Which strain along [0001] under uniaxial stress brings the mean nearest-neighbour distance of GaAs (wurtzite) to 2.458 Å, within 0.001 Å? Calculations with PBEsol in VASP can answer this. No settings other than 0, +1.2, +2.4 and +3.6 % can be used for the runs.

At +2.4 %, the calculation gives 2.454 Å. At this point the result is too low. It is known that stretching a crystal usually moves its atoms apart, so the search moves to +3.6 %. This gives 2.458 Å. This meets the target within the tolerance. The search is complete after two runs.